# Which of the crystals of three elements has the wanted band gap?

Using Quantum ESPRESSO with WC, we calculate the band gap of 13 crystals of three elements one at a time until one comes within 0.2 eV of 4.9 eV. The geometries were taken from an earlier relaxation carried out with PBE.

For guidance, the table below gives the known mean atomic mass of every candidate.

```
candidate,mean atomic mass (u)
TaAl2Cu (I4/mmm),74.61
TaNbP2 (P3m1),83.95
SrSnO3 (Pnma),50.87
LaAlO3 (R-3c),42.78
YAlO3 (R32),32.78
TiSiO4 (Cmmm),23.32
ZrHfO4 (P-4m2),55.62
Li8ZrO6 (R-3),16.18
ScAlN2 (C2/m),24.99
Pb2TeSe (R-3m),155.24
Na4SeS (Amm2),33.83
Si3GeO8 (Cmmm),23.74
HfMoC (P3m1),95.48
```

Among crystals of three elements, earlier results indicate that the mean atomic mass and the band gap tend to move in opposite directions. This is used to guide the choice. We begin with TaAl2Cu, whose band gap comes out as 0.0 eV. The value falls short, so we move to Li8ZrO6, with a lower mean atomic mass of 16.18 u, and obtain 4.9 eV. It therefore matches the target of 4.9 eV, and the search is complete.